# Search over biaxial strain in the (001) plane for a target volume per atom in NaFe4Sb12 (Im-3)

Calculations with SevenNet-l3i5 in SevenNet serve to locate the biaxial strain in the (001) plane at which NaFe4Sb12 (Im-3) reaches a volume per atom of 23.71 Å³, within 0.10 Å³. Only the settings 0, +1.5, +3 and +4.5 % were available for the runs.

A first run is made at 0 % and gives 22.95 Å³.
So far the result is too low, and because stretching a crystal usually gives it more volume, the search moves to +1.5 %. There the calculation gives 23.42 Å³.
Linear estimation from the last two runs gives about +2.4 %. At +3 %, the closest setting available, the result is 23.90 Å³.
None of the settings meets the tolerance. The results for +1.5 % and +3 %, which are neighbours, lie on either side of 23.71 Å³. Closest is +3 % with 23.90 Å³, and linear interpolation between the two places the target near +2.4 %.

The table that follows gives every run in the sequence in which it was carried out.

```
strain (%)  volume per atom (Å³)
0                          22.95
1.5                        23.42
3                          23.90
```